**Selecting a crystal by its minimum direct gap from among crystals of space group P-3m1**

Which of 10 crystals of space group P-3m1 has a minimum direct gap of 2.087 eV, within 0.090 eV? The minimum direct gap is calculated for one candidate at a time, with LAK in VASP 6.6.1.

The formation energy of each candidate is known from earlier calculations and is listed in the following table.

| candidate | formation energy (eV/atom) |
|---|---|
| HfSiO4 | -3.157 |
| Ca2HN | -0.806 |
| Ba3SeO2 | -2.530 |
| Mg3As2 | -0.620 |
| Sr3SeO2 | -2.627 |
| AlAuSe2 | -0.284 |
| ScAl2InO6 | -3.131 |
| AlAuS2 | -0.520 |
| Ca3SeO2 | -2.710 |
| K3NaTe2O8 | -1.623 |

In earlier results for crystals of space group P-3m1, the formation energy and the minimum direct gap mostly move in opposite directions: a higher formation energy goes with a smaller minimum direct gap. This is used to select the next candidate. We begin with AlAuS2, which gives 1.535 eV. This is too low, so a crystal with a lower formation energy is chosen next: Ca2HN, with a formation energy of -0.806 eV/atom. It gives 2.098 eV. The search ends with Ca2HN: its value of 2.098 eV meets the target, after two runs in total.